Finding the biaxial strain in the (100) plane that gives W2Mo2Se5S3 (Cm) a target mean nearest-neighbour distance

This search asks at which biaxial strain in the (100) plane the mean nearest-neighbour distance of W2Mo2Se5S3 (Cm) reaches 2.470 Å, within 0.001 Å. PBE+D3(BJ) calculations in VASP 6.6.1 answer it. A run is possible at -1, 0, +1 and +2 %, and at no setting in between or beyond.

At 0 %, the first calculation yields 2.456 Å. So far the result is too low. Because stretching a crystal usually moves its atoms apart, the next run uses +2 % and obtains 2.470 Å. That matches the target of 2.470 Å within the tolerance, and the search ends after two runs.